A search was made among 11 crystals of space group P-4m2 that contain oxygen for a lattice parameter c of 5.33 Å, within 0.01 Å, with each candidate calculated in turn using SCAN in VASP. The mean atomic mass of each candidate was already known and is listed in the following table.

```
candidate,mean atomic mass (u)
HfTiO4,48.39
MgZnO2,30.42
ZrHfO4,55.62
LuNbO4,55.31
NbAlO4,30.65
NbVO4,34.64
LaNbO4,49.30
HfSnO4,60.20
YNbO4,40.97
ScNbO4,33.64
HfGeO4,52.52
```

Among crystals of space group P-4m2 that contain oxygen, a higher mean atomic mass had been found mostly to go with a larger lattice parameter c in earlier results. The search made use of this trend. For HfTiO4, the first candidate, the calculated lattice parameter c was 5.16 Å. The value lay below the target, so the search moved to a higher mean atomic mass. For LuNbO4, with 55.31 u, the calculation gave 5.33 Å. The crystal was therefore the one sought, and the search concluded.